Target: a band gap of 0.84 eV ± 0.08 eV for WSeS (P-3m1). Parameter varied: number of layers. Method: r2SCAN+rVV10, VASP 6.6.1. Before these calculations, all structures were relaxed with PBE+D3(BJ). No setting other than 1, 2, 3 and 5 layers can be used in the runs.

An initial run at 5 layers returns 0.38 eV.

Since the result at the extreme setting was already too low, the search continues on the one remaining side with 2 layers, which gives 1.14 eV.

The target is bracketed by the runs at 2 layers and 5 layers. A run at 3 layers, inside that range, gives 0.89 eV.

At 3 layers, with 0.89 eV, the target is met. The search took three runs.